Which of 8 crystals that contain aluminium reaches a band gap of 1.846 eV, within 0.080 eV? We answer by computing candidates in turn with HSE06@PBE in GPAW. Before computing these properties, we relaxed each structure with PBE. The following table gives the known mean atomic mass for all candidates.

| candidate | mean atomic mass (u) |
|---|---|
| Y2AlIn2N5 (Imm2) | 50.45 |
| Al3B2P5 (Imm2) | 25.74 |
| Al4Ga4P7N (Cm) | 38.60 |
| Al2In2SbAs3 (Fmm2) | 78.77 |
| YAlInN3 (P2_1) | 45.45 |
| YAl7N8 (P3m1) | 24.36 |
| Al2In2Sb3As (Fmm2) | 90.48 |
| Al7Sb3AsP3 (P1) | 51.57 |

Previous results on crystals that contain aluminium indicate that the band gap is mostly smaller where the mean atomic mass is higher. The search relies on this trend. The search begins with YAlInN3. Its band gap is 3.010 eV. The value lies above the target, so we move to a higher mean atomic mass. Al7Sb3AsP3 has 51.57 u and gives 1.798 eV. The search is complete after two runs, as this crystal meets the target within the tolerance.